Screening films that contain oxygen for a target electron affinity

The aim is to find which of 12 films that contain oxygen has an electron affinity of 3.313 eV, to within 0.100 eV. The electron affinity is calculated for one candidate at a time with SCAN in VASP 6.6.1. These calculations start from structures that had already been relaxed with PBEsol.

For reference, the table below lists the band gap of every candidate from previous calculations.

\begin{tabular}{lrrr}
\hline
candidate & crystal structure & film & band gap (eV) \\
\hline
Na2ZnGeO4(110) & C222\_1 & 10.9 Å & 3.2 \\
GeO2(001) & Pbcn & 9.6 Å & 2.9 \\
Zr3S2O4(100) & – & 8 Å, S at the surface & 1.7 \\
CdPbO2(010) & P2\_1/m & 8.0 Å & 2.4 \\
SiGeSn2O8(100) & Cmm2 & 9.6 Å & 1.3 \\
SnO2(110) & rutile & 6.7 Å & 1.5 \\
Ta2O5(010) & Cmmm & 13.0 Å & 1.3 \\
LaNbO4(001) & I4\_1/a & 11.5 Å & 4.3 \\
GaPO4(100) & I-4 & 9.9 Å & 3.7 \\
MgO(001) & rock salt & 12.6 Å & 4.3 \\
ZrGeO4(001) & I4\_1/a & 10.5 Å & 4.4 \\
BaBiBrO2(100) & I4mm & 4.1 Å & 3.0 \\
\hline
\end{tabular}

The choice is guided by earlier results for films that contain oxygen: in these, the electron affinity is mostly smaller where the band gap is larger.

The first candidate is SiGeSn2O8(100), with an electron affinity of 6.061 eV. Since this lies above the target, the next candidate is Na2ZnGeO4(110), with a larger band gap of 3.2 eV. It gives 2.583 eV. Drawing a straight line through the two latest results gives a band gap of about 2.8 eV. GeO2(001), with 2.9 eV, is the nearest of those remaining and gives 5.106 eV. On a linear estimate, the target corresponds to a band gap near 3.1 eV. Among the remaining crystals BaBiBrO2(100) is closest, at 3.0 eV, and its result is 2.778 eV. Search closed after four runs. On the evidence gathered, the wanted band gap should lie between 2.9 eV and 3.0 eV. None of the candidates not yet calculated falls in that window. Of those calculated, BaBiBrO2(100) came nearest, at 2.778 eV.